**Finding the pressure that gives TiNbGe2 (Cmmm) a desired lattice parameter c**

This section seeks the pressure at which TiNbGe2 (Cmmm) attains a lattice parameter c of 7.657 Å, to within 0.006 Å, using PBE as implemented in VASP. Calculations are available only at 0, 2.5, 5, 7.5 and 10 GPa, so the answer can be given only in terms of these settings.

Starting at 10 GPa, the first run returns 7.544 Å.

The present value is too low. Given that pressure usually shortens the lattice parameters, the appropriate step is towards 7.5 GPa, and the run at that setting returned 7.570 Å.

The last two runs, joined by a straight line, suggest that the target lies at about −0.9 GPa. The next run therefore uses 0 GPa, the nearest setting available, and gives 7.660 Å.

With this value inside the tolerance, the search is complete, having taken three runs in total.